Finding the biaxial strain in the (110) plane that gives SnO2 (rutile) a chosen mean nearest-neighbour distance

We want the mean nearest-neighbour distance of SnO2 (rutile) to equal 2.0664 Å, within 0.0010 Å. The setting we vary is the biaxial strain in the (110) plane. Each run is a PET-OMAD-S calculation in UPET 0.3.1. Only the following settings can be chosen for a run: 0, +1.2, +2.4 and +3.6 %.

Our starting point is +1.2 %. There the calculation gives 2.0756 Å. The current value is too high. Here the physics helps, since stretching a crystal usually moves its atoms apart. The next setting is therefore 0 %. It gives 2.0666 Å. This value lies within the tolerance. The search ends after two runs.